The aim of this search is to find the strain along [001] under uniaxial stress at which the density of TaW7 (P2/m) reaches 19.02 g/cm³, within 0.01 g/cm³. Each run is an EAM calculation in LAMMPS. Only the settings -2.25, -1.5, -0.75 and 0 % can be computed.

The first run, at 0 %, gives 18.97 g/cm³. The next setting follows from the fact that stretching a crystal usually lowers its density. Since the value so far is too low, the run is made at -0.75 %, and the result is 19.03 g/cm³. This value matches 19.02 g/cm³ within the tolerance, which ends the search.